We look among 12 films with (100) faces for one with an ionisation energy of 4.866 eV, within 0.100 eV. The ionisation energy is calculated for one candidate at a time, with PBEsol in Quantum ESPRESSO 7.5. For each candidate, the mean nearest-neighbour distance is known from earlier calculations. The values are as follows.

| candidate | crystal structure | film | mean nearest-neighbour distance (Å) |
|---|---|---|---|
| Sc2O3(100) | C2/m | 5.6 Å | 2.0219 |
| HfTiO4(100) | Pmn2_1 | 5.8 Å | 1.8361 |
| IrSbTe(100) | Pca2_1 | 9.6 Å | 2.5817 |
| CaLaAlO4(100) | I4mm | 7.4 Å | 2.0407 |
| ZrHfO4(100) | I-4m2 | 4.0 Å | 1.9948 |
| ZrTiO4(100) | I-4m2 | 3.9 Å | 1.8936 |
| NbCrO4(100) | I-4m2 | 3.9 Å | 1.8746 |
| CsRbO2(100) | Imm2 | 4.2 Å | 2.0807 |
| Pb4TeSe2S(100) | I4/mmm | 9.2 Å | 2.9458 |
| MgSiN2(100) | Pna2_1 | 10.6 Å | 1.7815 |
| Al3In2As5(100) | I-4m2 | 6.2 Å | 2.5006 |
| Zn4CdSe5(100) | I-4m2 | 4.0 Å | 2.3855 |

Earlier results for films with (100) faces show that a larger mean nearest-neighbour distance mostly goes with a lower ionisation energy. This guides the choice. The search begins with CsRbO2(100), which gives 2.008 eV. Below the target, the search moves to a smaller mean nearest-neighbour distance and takes MgSiN2(100) (1.7815 Å). This gives 4.836 eV. The result is close enough to 4.866 eV, so this is the crystal looked for.